Calculations with PBEsol in VASP serve to find the biaxial strain in the (0001) plane that brings the c-axis lattice thermal conductivity at 300 K of MgZnO2 (R3m) to 31.95 W/(m K), to within 0.20 W/(m K). Calculations are available only at -2, -1, 0, +1 and +2 %, so the answer must be chosen from these settings.

A first calculation at 0 % yields 30.03 W/(m K).

The result lies below the target, but one run cannot tell which way the setting should move. A run at -2 % gives 31.99 W/(m K).

The target of 31.95 W/(m K) is thereby reached within the tolerance, after two runs in total.

An interpolation between runs gives about -1.96 % as the setting for exactly 31.95 W/(m K).